Search for a target Debye temperature among crystals of space group Im-3m

Which of 12 crystals of space group Im-3m has a Debye temperature of 399.00 K, within 20.00 K? The Debye temperature is calculated for one candidate at a time with PBE in the unnamed code. The table lists the known mean atomic mass of every candidate.

```
candidate  mean atomic mass (u)
AlGa3Co4                     59
La4MgZn3                     97
La4Mg3Zn                     87
Al3Ru4Ge                     70
Al4CoRu3                     59
Al4Co3Ru                     48
Ta4Co7Ge6                    92
AlRu4Ge3                     81
Al3GaCo4                     48
W3MoO12                      52
Li4Mg3Bi                     39
Li4MgHg3                     82
```

Among crystals of space group Im-3m, a higher mean atomic mass has mostly gone with a lower Debye temperature in earlier results. The choice of candidates follows this rule.

The first candidate, Al4CoRu3, gives a Debye temperature of 529.76 K. Too high, so the search turns to a higher mean atomic mass, choosing AlRu4Ge3 (81 u), which gives 393.82 K. It is thus the crystal sought, found after two runs.